A crystal with the target band gap among crystals that contain phosphorus

The question is which of 10 crystals that contain phosphorus reaches a band gap of 0.42 eV within 0.03 eV. Each candidate gets its own PBE calculation in SIESTA.

For each candidate the table gives the known mean atomic mass.

```
candidate	mean atomic mass (u)
AlInSbP (Pm)	73.63
Ta2WMoP4 (Pm)	95.70
Ga5In3P8 (P3m1)	58.80
GaIn2P3 (P3m1)	65.38
Al2In2SbAs2P (Pm)	73.27
In3Bi2P (P3m1)	132.23
Ca2PF (R-3m)	32.53
Al3Ga2In3As6P2 (Pm)	67.27
GaIn5As4P2 (Cm)	83.79
AlGa4Sb3P2 (R3m)	73.31
```

Earlier results for crystals that contain phosphorus show that those with a higher mean atomic mass mostly have a smaller band gap. I use this to guide the choice.

The first run, on Ca2PF, gives 1.16 eV. To bring the value down I go to a higher mean atomic mass: AlInSbP at 73.63 u gives 0.00 eV. The last two results define a straight line that reaches the target at a mean atomic mass of about 58.75 u. Of the candidates not yet calculated, Ga5In3P8 (58.80 u) is closest, and its result is 0.67 eV. Drawing a straight line through the two most recent results, the target corresponds to a mean atomic mass of roughly 64.33 u. Of the candidates left, GaIn2P3 (65.38 u) is nearest, and its result is 0.43 eV. So this is the one, found after four runs.